It was to be found at which pressure the lattice parameter a of ScSn2BiO6 (Imm2) comes to 5.9108 Å, within 0.0050 Å. For this, calculations were run with PBE in VASP. Only 0, 2, 4 and 6 GPa are available as settings for these runs.

The first run, at 0 GPa, gave 5.9828 Å.
Because the result so far was too high and pressure usually shortens the lattice parameters, 2 GPa was chosen next. It gave 5.9414 Å.
A linear estimate from the last two runs puts the target at about 3.5 GPa, so the nearest setting available, 4 GPa, was used next. It gave 5.9104 Å.
This agrees with the target of 5.9108 Å within the tolerance. In total, three runs were made.